We want the biaxial strain in the (001) plane at which TiGeSnC (Pmm2) has a density of 5.328 g/cm³, to within 0.006 g/cm³. The runs use PBE in VASP 6.6.1. The available settings are -1, -0.5, 0, +0.5 and +1 %. There are no runs at any other setting.

First run, at 0 %: 5.296 g/cm³. Current value: too low. The physics says that stretching a crystal usually lowers its density, so the next setting is −1 %, and it yields 5.355 g/cm³. A linear estimate from the last two runs gives about −0.54 %. The closest available setting is −0.5 %, and it gives 5.325 g/cm³. Inside the tolerance. The search finishes after three runs.